## Adjusting biaxial strain in the (001) plane to reach a chosen density in Zn3Hg2Te4Se (Imm2)

I wanted to find the biaxial strain in the (001) plane at which the density of Zn3Hg2Te4Se (Imm2) reaches 6.79 g/cm³, within 0.01 g/cm³, using LDA calculations in VASP 6.6.1. I can only run calculations at the following settings: -3, -1.5, 0, +1.5 and +3 %.

The first run, at 0 %, gave 6.92 g/cm³.

The last value was too high. Because stretching a crystal usually lowers its density, I chose +3 % for the next run, and it gave 6.79 g/cm³.

The result lies within the tolerance of the target, so no further runs are needed.